For Si12GeSn (R3m), the biaxial strain in the (0001) plane giving an in-plane stress of -3.2 GPa within 0.3 GPa is located by calculations with PBEsol in VASP. Calculations are available only at the following settings: -1.5, -0.75, +0.75 and +1.5 %.

The first run, at +1.5 %, gives 2.7 GPa. It is known that more stretching needs more tensile stress. As the value was too high, the search moved to -0.75 %, and the result was -1.5 GPa. From a straight line through the two latest runs, the target lies at about -1.66 %. The nearest setting available is -1.5 %. It gives -3.1 GPa. The result agrees with the target of -3.2 GPa within the tolerance, so no further runs were made.